**Tuning the net spin moment per atom of CrSe2 (single layer) by varying the share of Cr replaced by Pt**

The task is to find the share of Cr replaced by Pt that gives CrSe2 (single layer) a net spin moment per atom of 0.41 μB within 0.03 μB. Each run is a PBE calculation in the unnamed plane-wave code. Only 0, 25, 50 and 75 % are available as settings for the runs.

Starting at 0 %, the result is 0.72 μB. The first result, taken at the outermost setting, exceeded the target. The search can only move one way from there, so 25 % followed, giving 0.57 μB. A linear estimate from the last two points puts the target near 52 %. The closest setting that can be run is 50 %, and it gives 0.39 μB. That is within the tolerance, so the search stops here.

The table below lists every run from the steps above in chronological order.

| share replaced (%) | net moment per atom (μB) |
|---|---|
| 0 | 0.72 |
| 25 | 0.57 |
| 50 | 0.39 |